We seek the share of Te replaced by Se at which NaSc2AgTe4 (P4/mmm) has a mean nearest-neighbour distance of 2.9208 Å, to within 0.0090 Å. The mean nearest-neighbour distance is calculated with PET-MAD-S 1.6 using UPET 0.3.1. Consider only 0, 25, 50, 75 and 100 %, since runs at any other setting are not possible here.

The run at 75 % returns 2.8235 Å.

This is too low. One run does not show which direction raises the value, so a second run is made at 50 %. It gives 2.8805 Å.

A straight line through the last two runs reaches the target at about 32 %. The nearest available setting is 25 %, which gives 2.9194 Å.

This lies within the tolerance, and the search ends.